TiMoN2 (P-6m2): steering its volume per atom with the biaxial strain in the (0001) plane

We look for the biaxial strain in the (0001) plane that gives TiMoN2 (P-6m2) a volume per atom of 9.69 Å³, within 0.02 Å³, using LDA calculations in CP2K 2026.2. The available runs cover -0.8, 0, +0.8 and +1.6 % and nothing in between.

A first run at 0 % returns 9.50 Å³. The value so far is too low. Since stretching a crystal usually gives it more volume, the next setting to try is +0.8 %, which gives 9.62 Å³.

Drawing a straight line through the last two points puts the target near +1.27 %. The closest setting we can use is +1.6 %, and it yields 9.74 Å³. The result for +0.8 % and the result for +1.6 % lie on either side of 9.69 Å³, and these two settings are neighbours, so nothing in between is available. Neither value is within the tolerance. The closest is 9.74 Å³, obtained with +1.6 %, and a straight line between the two results reaches the target at about +1.27 %.

All of the runs discussed above are gathered here in the order they were performed.

```
strain (%)  volume per atom (Å³)
0                           9.50
0.8                         9.62
1.6                         9.74
```